Among 12 crystals of space group I-4m2, one is to be found whose band gap equals 1.3 eV within a tolerance of 0.2 eV. The candidates are calculated one after another, with LDA in Quantum ESPRESSO. The crystal structures had been relaxed with r2SCAN before these calculations were made.

For all candidates, the mean atomic mass is known in advance. The values are as follows.

| candidate | mean atomic mass (u) |
|---|---|
| SiGeSn2O8 | 38.84 |
| Sc3Ge2N3O4 | 32.18 |
| KGaF4 | 30.80 |
| Ti2SiGeO8 | 27.04 |
| TiWO4 | 49.28 |
| TiTaO4 | 48.80 |
| HfMoCN | 75.11 |
| Si7Sn3 | 55.27 |
| Sc2AlInN4 | 35.97 |
| Y2H2C | 38.37 |
| KInF4 | 38.32 |
| Al2GaSb3 | 81.49 |

Among crystals of space group I-4m2, a higher mean atomic mass has mostly been found to go with a smaller band gap. The choice of candidates is guided accordingly.

A first calculation is made for TiWO4, giving 0.0 eV.

A value below the target calls for a crystal with a lower mean atomic mass. The choice falls on Sc2AlInN4 (35.97 u), which yields 1.3 eV.

This crystal is therefore the one sought, and the search is ended.